**A screen of crystals that contain gallium for a given band gap**

Which of 10 crystals that contain gallium has a band gap of 0.632 eV, within 0.100 eV? We calculate the band gap for one candidate at a time, with LDA in FLEUR. We did not relax the structures again. They had been relaxed with PBEsol before.

We start from the mean atomic mass, which is known for all candidates:

| candidate | structure | mean atomic mass (u) |
|---|---|---|
| GaBi | zinc blende | 139.4 |
| AlGaIr2 | P4/mmm | 120.3 |
| Ga3As2P | P3m1 | 65.0 |
| AlGaPN | Pmm2 | 35.4 |
| Y2ScGaN4 | R3m | 43.6 |
| Al2Ga | CdI2 type | 41.2 |
| Sc2AlGaO6 | R3 | 28.3 |
| GaInAs2 | P3m1 | 83.6 |
| Al2GaN3 | I4/mmm | 27.6 |
| Ga2BP3 | Imm2 | 40.5 |

We choose the next candidate with a rule from earlier results. For crystals that contain gallium, the band gap is mostly smaller when the mean atomic mass is higher.

We start with GaBi. The result is 0.000 eV. This is too low. So we pick a crystal with a lower mean atomic mass: AlGaIr2, with 120.3 u. It gives 0.000 eV. The result is too low. A crystal with a lower mean atomic mass should help. We choose Ga3As2P, at 65.0 u, and get 0.626 eV. It is within the tolerance, so the search ends with this crystal.